# Setting the transverse strain of AlGaSbAs (P3m1) by adjusting the strain along [1-100] under uniaxial stress

Using the unnamed code at the r2SCAN level, I search for the strain along [1-100] under uniaxial stress that brings the transverse strain of AlGaSbAs (P3m1) to -0.127 %, with a tolerance of 0.020 %. The settings available to me were -1, -0.5, +0.5 and +1 %, and I have no results in between.

At -1 %, the first calculation yields 0.230 %. At this point my result was too high. It is known that a crystal that is stretched in one direction usually shrinks across it, so the next setting I chose was +0.5 %, and it yielded -0.116 %. The run at +0.5 % gives -0.116 % and thus meets the target. In total, I needed two runs.